Calculations with PBE in the unnamed code are used to find a suitable pressure for Ag (fcc). The target is a shortest interatomic distance of 2.78 Å. The tolerance is 0.01 Å. Runs are possible only at the following settings: -1, 0, 2.1, 4.5, 22.5 and 30 GPa.

A first calculation is made at 30 GPa. It returns 2.75 Å. The value so far is too low. Since pressure usually brings the atoms closer together, the next setting is taken from the side this points to. That setting is 4.5 GPa. It gives 2.89 Å. The linear estimate through the two latest points is 24.5 GPa. Rounded to an available setting, this is 22.5 GPa. The calculation there gives 2.78 Å. The target of 2.78 Å is reached within the tolerance. The search stops after three runs.